### What shear strain between [110] and [001] gives MgO (rock salt) the band gap we want?

At which shear strain between [110] and [001] does the band gap of MgO (rock salt) reach 6.96 eV, give or take 0.01 eV? Calculations with PBE0@PBE in GPAW can answer that. The atomic positions and cell shapes come from an earlier relaxation with PBEsol. Runs are possible at 0, +1.5, +3 and +4.5 %, and at no other settings.

The first run, at 0 %, gives 7.15 eV. The opening run sat at one end of the range of settings, and its value was too high. With only one direction left to explore, we move to +1.5 %, which produces 7.09 eV.

A linear estimate from the last two runs points to about +4.7 %. The nearest setting we can use is +4.5 %, and it gives 6.96 eV. This is close enough to the target of 6.96 eV, and the search stops.

The table below lists every run described above, in the order in which they were made.

```
strain (%)  band gap (eV)
0                    7.15
1.5                  7.09
4.5                  6.96
```